Reaching a wanted volume per atom in Na3SbS3 (R3c) by adjusting the pressure

For Na3SbS3 (R3c), we look for the pressure that brings the volume per atom to 20.5 Å³, allowing a deviation of 0.2 Å³, and we do so by running PBEsol calculations in VASP 6.6.1. We should keep in mind that runs are possible only at 0, 2, 4 and 6 GPa.

Starting at 0 GPa, we obtain 22.3 Å³.
To correct a value that is too high, we use the fact that pressure lowers the volume per atom. It points to 4 GPa as the next setting, for which we find 19.9 Å³.
We know now that the target lies between the values at 0 GPa and 4 GPa. A run at 2 GPa, in between, gives 20.9 Å³.
No available setting meets the target of 20.5 Å³. It lies between the results for 2 GPa and 4 GPa, which are neighbours, but both miss the tolerance. Of these, 2 GPa comes closest with 20.9 Å³, and linear interpolation places the target at about 2.8 GPa.